We search 14 crystals of space group Pm-3m for a bulk modulus of 72.34 GPa, allowing 4.00 GPa either way. One candidate at a time, the bulk modulus is calculated with PBEsol in VASP.

For each candidate, the volume per atom is already known from earlier calculations. The values are collected in the following table.

| candidate | volume per atom (Å³) |
|---|---|
| Mg3H3N | 10.5 |
| Sc3MoN | 16.4 |
| Mg3PbSe4 | 22.9 |
| K4H3F | 20.8 |
| Sr4Se3S | 29.1 |
| Mg8Si3Sn | 22.1 |
| K3NaBr4 | 33.3 |
| Ca3GeN | 21.6 |
| HgPb3F8 | 16.3 |
| Ba3GeO4 | 19.4 |
| Sc3TlN | 17.3 |
| BaB6 | 11.0 |
| La3YSe4 | 26.3 |
| MgPb3Se4 | 26.8 |

For crystals of space group Pm-3m, earlier results point to an opposite trend: a larger volume per atom mostly means a lower bulk modulus. That trend guides our choice.

1. The search opens with Sc3TlN, whose calculated bulk modulus is 116.36 GPa.
2. The result is above the target. We therefore move to a larger volume per atom and try La3YSe4 (26.3 Å³), which gives 79.96 GPa.
3. A linear estimate from the last two results suggests a volume per atom of roughly 28.2 Å³. Sr4Se3S, with 29.1 Å³, is the nearest candidate left, and its result is 47.16 GPa.
4. From a straight line through the previous two results, the target should sit at a volume per atom near 27.0 Å³. The best match left is MgPb3Se4, whose volume per atom is 26.8 Å³, and it gives 55.40 GPa.

After four runs, we have to stop here. The results and the search rule point to a volume per atom somewhere from 26.3 Å³ to 26.8 Å³, and no candidate we have not yet tried lies in that window. The nearest we came was La3YSe4's value of 79.96 GPa.